At what share of Zn replaced by Mg does the longitudinal speed of sound of Zn3CdO4 (Amm2) come to 6.227 km/s, within 0.050 km/s? To find out, we ran PBEsol calculations in VASP 6.6.1 at several settings. Because runs can only be done at 0, 33.3, 66.7 and 100 %, the question has to be settled at one of these settings.

The search begins at 0 %, where the value is 5.182 km/s.

The first run used the setting at the very end of the range, and its result came out too low. That leaves only the settings on one side of it, so the next run used 66.7 %, which gave 5.764 km/s.

The last step went the right way but not far enough, so the next run goes further, to 100 %. It gives 6.203 km/s.

That is close enough to the target of 6.227 km/s, and no further runs are needed.